At what biaxial strain in the (001) plane does the volume per atom of BaSrZrTiO6 (Pmm2) reach 14.15 Å³, within 0.04 Å³? We answer this with r2SCAN calculations in VASP. Only a fixed set of settings can be run: 0, +1.5, +3 and +4.5 %.

The first try is at 0 %, and it gives 13.65 Å³. The last value was too low. Since stretching a crystal usually gives it more volume, the right move is toward +1.5 %. The result there is 13.90 Å³.

Draw a straight line through the last two results. It hits the target near +3.0 %. We run at +3 %, the closest setting we have, and get 14.18 Å³. The search ends here, after three runs, since this result meets the target within the tolerance.